### Setting the band gap of NaF (rock salt) by adjusting the pressure

At which pressure does NaF (rock salt) attain a band gap of 8.53 eV within 0.03 eV? I address this question with HSE06@PBE in GPAW. The structures used here had been relaxed beforehand with PBEsol, a different method. Calculations were feasible at 0, 1.5, 3, 4.5 and 6 GPa and at no other setting.

I begin at 1.5 GPa, where I find 8.68 eV. The value lies above the target. With only one point I cannot tell the direction, so I try 4.5 GPa next and obtain 8.99 eV. The last two runs, joined by a straight line, put the target at roughly 0.0 GPa. At 0 GPa, the nearest available setting, I find 8.51 eV. The result agrees with 8.53 eV within the tolerance, which concluded the search. In total I made three runs.